A search was made for the pressure at which the mean nearest-neighbour distance of Al2CoRu (Heusler) equals 2.467 Å to within 0.004 Å, using PET-OMat-S as implemented in UPET 0.3.1. Only the settings 0, 5, 10, 15 and 20 GPa can be examined, as the runs are restricted to these values.

At 15 GPa, the initial run yields 2.484 Å.

It is known that pressure usually brings the atoms closer together. As the result so far was too high, the search continued with 20 GPa, yielding 2.468 Å.

This lies within the tolerance, and the search ended there.